# The elastic constant C44 of crystals of space group P4mm that contain palladium and the selection of a candidate

We looked for a crystal with an elastic constant C44 of 104 GPa, within 2 GPa, among 14 crystals of space group P4mm that contain palladium. Each candidate was calculated in turn with EAM in LAMMPS 22 Jul 2025. The table below lists the mean nearest-neighbour distance of the candidates, taken from earlier calculations.

\begin{tabular}{lr}
\hline
candidate & mean nearest-neighbour distance (Å) \\
\hline
TiPdPt2 & 2.76 \\
Au5Pd3 & 2.81 \\
CoNiPdPt & 2.60 \\
Ag3Au2Pd3 & 2.79 \\
Co3Pd3Pt2 & 2.58 \\
Ni2PdPt & 2.53 \\
Fe2Ag3Pd3 & 2.72 \\
FeNi4Pd2Pt & 2.51 \\
Ni3Pd2Pt3 & 2.61 \\
Fe2Pd3Pt3 & 2.68 \\
Co2Ni2PdPt3 & 2.60 \\
Ni3PdPt4 & 2.58 \\
Co2PdPt & 2.62 \\
FeCoNiPd & 2.47 \\
\hline
\end{tabular}

In choosing among the candidates, use was made of earlier results for crystals of space group P4mm that contain palladium: those with a larger mean nearest-neighbour distance had mostly shown a lower elastic constant C44. The first crystal calculated was Fe2Pd3Pt3. Its elastic constant C44 came out at 96 GPa. Since the result was too low, the search moved to Co2PdPt, a crystal with a smaller mean nearest-neighbour distance of 2.62 Å. Its value was 97 GPa. The result fell short of the target, and a candidate with a smaller mean nearest-neighbour distance was chosen, Co3Pd3Pt2 at 2.58 Å. This gave 93 GPa. The result for Co3Pd3Pt2 moved away from the target, against the rule of thumb, so the mean nearest-neighbour distance was not all that counted. The search went on. Since the result was too low, the search moved to FeNi4Pd2Pt, a crystal with a smaller mean nearest-neighbour distance of 2.51 Å. Its value was 94 GPa. As the value was below the target, FeCoNiPd was calculated next, having a smaller mean nearest-neighbour distance, 2.47 Å. It gave 104 GPa. This result met the target of 104 GPa within the tolerance, so the crystal sought had been identified after five runs.